The goal is a band gap of 7.286 eV, within 0.010 eV, for ZrO2 (P4_2/nmc). The setting to adjust is the strain along [001] under uniaxial stress, and each run uses GLLB-SC in GPAW. The crystal structures were relaxed beforehand with PBEsol, a different method from the one used for these values. Keep in mind that calculations are possible at -2.4, -1.2, 0, +1.2 and +2.4 % only.

At −1.2 %, the first run gives 7.046 eV.

With the result below the target and only one run done, the direction is unclear. A run at −2.4 % gives 6.866 eV.

Drawing a straight line through the last two results gives an estimate of about +0.4 %. We run at 0 %, the nearest available setting, and get 7.205 eV.

Right direction, but not far enough yet. A run at +1.2 % gives 7.290 eV.

This result lies within the tolerance, and the search ends here.

For exactly 7.286 eV, interpolation between the runs gives a setting of about +1.14 %.

For reference, here are the runs just described, listed in the order in which they were done.

```
strain (%)  band gap (eV)
−1.2                7.046
−2.4                6.866
0                   7.205
1.2                 7.290
```